Calculations with PBE in the unnamed plane-wave code were run to find the share of V replaced by Ta that brought the mean nearest-neighbour distance of V3MoO8 (Cm) to 1.9693 Å within 0.0060 Å. The calculations could be set up at 0, 33.3, 66.7 and 100 % and at no other settings.

The starting point was 0 %. The result was 1.8464 Å. The search started from an end setting, where the value was found to be too low. This left settings on one side only. 66.7 % followed and yielded 1.9272 Å. The last step went the right way but not far enough, so the next run was at 100 %. It gave 1.9668 Å. This was within the tolerance, and the search ended after three runs.

A complete log of the runs, in order of execution, follows.

```
share replaced (%)  mean nearest-neighbour distance (Å)
0                                                1.8464
66.7                                             1.9272
100                                              1.9668
```